### Finding the strain along [0001] under uniaxial stress that gives Al2O3 (R-3c) a chosen minimum direct gap

Our question is at what strain along [0001] under uniaxial stress the minimum direct gap of Al2O3 (R-3c) reaches 6.36 eV, allowing a tolerance of 0.01 eV. To answer it, we run calculations with r2SCAN in Quantum ESPRESSO. The geometry of each crystal was taken from a previous relaxation, which used PBE as its method. Only 0, +0.8, +1.6 and +2.4 % are available as settings for the runs, and any answer must be chosen from among them.

A first run at +0.8 % gives us 6.45 eV.

That lies above the target, and one run alone cannot tell us the direction. A second run at +1.6 % gives 6.36 eV. This is close enough to 6.36 eV to count as a match, so no further runs are needed. In total we made two runs.